It is to be determined at which pressure the minimum direct gap of CaMg2Sb2 (P-3m1) is 2.36 eV, with a tolerance of 0.01 eV. GLLB-SC calculations in GPAW are used for this. Prior to these calculations, all structures were relaxed with PBEsol. The choice of setting is confined to 0, 2, 4, 6 and 8 GPa, as runs cannot be performed anywhere else.

A first run was made at 0 GPa, giving 2.44 eV.

As the value from the first run, made at the edge of the available settings, was too high, only settings on one side are left to be considered. The run with 4 GPa gives 2.36 eV. The value is accepted, since it falls within the tolerance of the target. The search ends after two runs.